### Finding the share of W replaced by Ta that gives W (bcc) the wanted volume per atom

Our question is this: which share of W replaced by Ta brings the volume per atom of W (bcc) to 15.41 Å³, to within 0.09 Å³? To find out, we run calculations with LDA in ABINIT. One practical point before we go on: calculations can be done only at 0, 25, 50, 75 and 100 %.

We start at 75 % and get 16.54 Å³. Too high. To see which way the value moves, we need a second run, this time at 25 %. It gives 15.69 Å³.

A linear estimate based on the last two runs points to about 9 %. At 0 %, the nearest available setting, the result is 15.36 Å³. We have hit the target of 15.41 Å³ closely enough, so no more runs are needed. In total the search took three runs.